## Searching among crystals of space group P4/nmm that contain oxygen for a target volume per atom

To find which of 10 crystals of space group P4/nmm that contain oxygen reaches a volume per atom of 13.07 Å³ within 0.10 Å³, the candidates are calculated one by one with PBE+U in VASP.

For all candidates, the known mean atomic mass is given in the following table.

\begin{tabular}{lr}
\hline
candidate & mean atomic mass (u) \\
\hline
Ca2MnO3F & 29 \\
NaLaCrO4 & 40 \\
Na2MnSiO5 & 23 \\
MnTl2SiO5 & 64 \\
Sr2MnO3F & 42 \\
Sr2CoO3F & 43 \\
Li2MnGeO5 & 25 \\
LiYVO4 & 30 \\
LiVPd2O4 & 42 \\
Ba2MnO3F & 57 \\
\hline
\end{tabular}

The choice of the next candidate draws on earlier results for crystals of space group P4/nmm that contain oxygen: there, a higher mean atomic mass mostly accompanies a larger volume per atom. First, Sr2MnO3F is calculated, giving a volume per atom of 14.40 Å³. The result is too high, so the next candidate should have a lower mean atomic mass: LiYVO4, at 30 u, which gives 11.88 Å³. Drawing a straight line through the last two results places the target near a mean atomic mass of 36 u. The closest remaining candidate is NaLaCrO4, with 40 u, which yields 13.09 Å³. Here the tolerance is met, and this crystal is the one that was looked for.